**A target lattice parameter c among crystals of space group I-42d that contain sulfur**

Which of these 9 crystals of space group I-42d that contain sulfur has a lattice parameter c of 10.375 Å, give or take 0.100 Å? We go through them one by one, computing the lattice parameter c with r2SCAN in VASP. The table below gives the mean atomic mass, which we already have for each candidate.

\begin{tabular}{lr}
\hline
candidate & mean atomic mass (u) \\
\hline
GeS2 & 45.6 \\
Hg2TeS & 140.2 \\
ScAgS2 & 54.2 \\
SiS2 & 30.7 \\
LiInS2 & 46.5 \\
CuInS2 & 60.6 \\
SnS2 & 60.9 \\
TlCuS2 & 83.0 \\
NaInS2 & 50.5 \\
\hline
\end{tabular}

We lean on earlier results for crystals of space group I-42d that contain sulfur here, which show that those with a higher mean atomic mass mostly also have a larger lattice parameter c.

First up is GeS2, which gives 9.038 Å. We're below the target, so we pick TlCuS2, whose mean atomic mass of 83.0 u is higher. That gives 11.255 Å. A straight line through the last two results puts the target at a mean atomic mass of about 68.2 u. Among the candidates left, SnS2 comes nearest with 60.9 u, and it gives 9.895 Å. If you put the results up on the board next to the rule that guided the search, they say the mean atomic mass of the crystal we are looking for ought to lie between 60.9 u and 83.0 u. When we check the candidates we have not tried yet, though, none of them lands in that range. The nearest result was 9.895 Å, which came from SnS2.